A worked search: mean nearest-neighbour distance across crystals of three elements

Which crystal should we pick? The candidates are 11 crystals of three elements. The goal is a mean nearest-neighbour distance of 2.573 Å, within 0.020 Å. We compute the mean nearest-neighbour distance of each candidate separately, with PET-OMat-S in UPET 0.3.1. To guide the choice, we use the mean atomic mass. It is known for all candidates, as listed below.

```
candidate	structure	mean atomic mass (u)
GaFeO3	R-3	34.71
Zr3Ti3N4	Cm	47.33
Sr2CuO3	Immm	47.80
Ru6GeAs	R-3m	94.25
Y2In3N5	I4/mmm	59.23
Al3NiRu3	Cm	63.26
Si8SnC3	Cm	31.62
Zr2Nb3N5	R-3m	53.12
InAuBi	half-Heusler	173.59
TaNb3N4	Pmm2	64.46
FeCo3Pd2	P3m1	74.25
```

In earlier results for crystals of three elements, mean atomic mass and mean nearest-neighbour distance mostly rise together. So we pick candidates by their mean atomic mass.

The first candidate is Zr2Nb3N5. Its mean nearest-neighbour distance comes out at 2.249 Å. Since the value is too low, a crystal with a higher mean atomic mass is chosen next. This is Ru6GeAs, with 94.25 u, and it gives 2.513 Å. With the result below the target, the search moved to InAuBi, whose mean atomic mass is higher at 173.59 u, and obtained 2.990 Å. After three runs, the search stops here. The results so far and the search rule point to a mean atomic mass between 94.25 u and 173.59 u. None of the untried candidates has a value in that range. The closest result was that of Ru6GeAs, at 2.513 Å.